### Finding a target maximum zone-centre phonon frequency without LO shift for TaAl3 (I4/mmm) by varying the biaxial strain in the (001) plane

We want to find the biaxial strain in the (001) plane at which TaAl3 (I4/mmm) has a maximum zone-centre phonon frequency without LO shift of 368 cm⁻¹, allowing 2 cm⁻¹ either way. Each run is a calculation with BEEF-vdW in VASP 6.6.1. Runs are available at -1, 0, +1 and +2 % and at no other settings.

Starting at +2 %, the calculation returns 325 cm⁻¹. The value from the first run, made at the end of the range, is too low. The remaining settings all lie on one side, so 0 % comes next. It yields 352 cm⁻¹. The straight line through our last two points crosses the target near -1.2 %. Running at -1 %, the closest setting, gives 367 cm⁻¹. With 367 cm⁻¹ at -1 %, the target is met, and the search is done after three runs.

The table below lists every run described above, in the order in which it was made.

\begin{tabular}{lr}
\hline
strain (\%) & max. phonon at Γ, no LO shift (cm⁻¹) \\
\hline
2 & 325 \\
0 & 352 \\
-1 & 367 \\
\hline
\end{tabular}